# Screening crystals of space group P2_1/c by their density

Out of 13 crystals of space group P2_1/c, we look for a crystal whose density comes to 3.9 g/cm³, allowing 0.3 g/cm³. Its density is computed candidate by candidate with PET-OMAD-S in UPET 0.3.1. Each candidate's mean atomic mass, known beforehand, appears in the table that follows.

```
candidate  mean atomic mass (u)
SnO2                      50.24
YNbO4                     40.97
ZrHfS4                    66.33
La2ScInO6                 53.36
BaSnS2                    80.04
Pt5S4                    122.63
MgBeS4                    26.93
ZrHfO4                    55.62
OsSbS                    114.68
ZrHfSe4                   97.60
Ca2ZnWO6                  42.54
ZrSnO4                    45.66
PdPtAs4                  100.20
```

Earlier results for crystals of space group P2_1/c show that those with a higher mean atomic mass mostly have a higher density as well. This trend guides the choice of which candidate to try next.

Our first calculation is for OsSbS, and it returns a density of 10.4 g/cm³. That result is too high, so a crystal with a lower mean atomic mass comes next: Ca2ZnWO6, whose mean atomic mass is 42.54 u. It gives 6.1 g/cm³. Being above the target, the result points toward a lower mean atomic mass, so we calculate MgBeS4 (26.93 u) and find 2.8 g/cm³. A linear estimate from the last two results places the target at a mean atomic mass of roughly 32.13 u. Among those left, YNbO4, with 40.97 u, is nearest, and its result is 5.2 g/cm³. The results gathered so far, read alongside the rule that steered the search, point to a mean atomic mass somewhere between 26.93 u and 40.97 u for the crystal we are looking for. None of the remaining candidates lies in that range, so the search stops here. Of all the crystals computed, MgBeS4 came nearest, at 2.8 g/cm³.